Finding a crystal with a chosen volume per atom among crystals that contain magnesium

The question is which of 11 crystals that contain magnesium has a volume per atom of 8.2 Å³, within 0.7 Å³. I calculate the volume per atom for one candidate at a time with PBEsol+D4 in VASP. For every candidate I already have the mean atomic mass:

| candidate | mean atomic mass (u) |
|---|---|
| Mg3Te (I4/mmm) | 50.13 |
| MgS (wurtzite) | 28.18 |
| MgS (rock salt) | 28.18 |
| MgB2 (cubic Laves) | 15.31 |
| Mg3Sb2 (P-3m1) | 63.29 |
| MgO (rock salt) | 20.15 |
| MgGeP2 (I-42d) | 39.72 |
| MgH2 (fluorite) | 8.77 |
| MgB2 (P6/mmm) | 15.31 |
| MgAl2C2 (P-3m1) | 20.46 |
| MgTe (wurtzite) | 75.95 |

For crystals that contain magnesium, earlier results show the mean atomic mass and the volume per atom mostly rising together: a higher mean atomic mass, a larger volume per atom. I choose the candidates with this in mind.

1. For the first candidate, MgTe, the result is 32.7 Å³.
2. The last value is too high. I continue with MgB2 (P6/mmm), whose mean atomic mass of 15.31 u is lower, and get 9.3 Å³.
3. Since the result exceeds the target, I choose MgH2, with a lower mean atomic mass of 8.77 u. It yields 8.6 Å³.

This crystal is the one I was looking for, so the search ends here.